Which of 9 crystals that contain tin has a density of 4.8 g/cm³, within 0.3 g/cm³? To find out, we run vdW-DF3-opt2 calculations in Quantum ESPRESSO 7.5, one candidate per run. Here is the mean atomic mass of each candidate, which is already known:

<table>
<tr><th>candidate</th><th>structure</th><th>mean atomic mass (u)</th></tr>
<tr><td>SnTeS</td><td>P4_2mc</td><td>93</td></tr>
<tr><td>CuAuSn</td><td>I4/mmm</td><td>126</td></tr>
<tr><td>AgPd2Sn</td><td>P4/mmm</td><td>110</td></tr>
<tr><td>CdAg2SnTe4</td><td>I-42m</td><td>120</td></tr>
<tr><td>SnTeSe</td><td>P1</td><td>108</td></tr>
<tr><td>Cu2HgSnS4</td><td>I-42m</td><td>72</td></tr>
<tr><td>Au5Sn</td><td>R32</td><td>184</td></tr>
<tr><td>BeAg2SnS4</td><td>I-42m</td><td>59</td></tr>
<tr><td>InAuSn</td><td>I4/mmm</td><td>144</td></tr>
</table>

Going by earlier results for crystals that contain tin, those whose mean atomic mass is higher mostly have a density that is higher. That steers the next pick. The search opens with CdAg2SnTe4, with a density of 5.9 g/cm³. That is too high, so a crystal with a lower mean atomic mass comes next: SnTeSe, with a mean atomic mass of 108 u. It gives 6.4 g/cm³. Here the rule of thumb fails, since SnTeSe ends up further from the target, so something besides the mean atomic mass plays a part. Since the result is too high, we turn to SnTeS, which has a lower mean atomic mass (93 u). It gives 5.1 g/cm³. So the search is over, since this crystal is the one being looked for.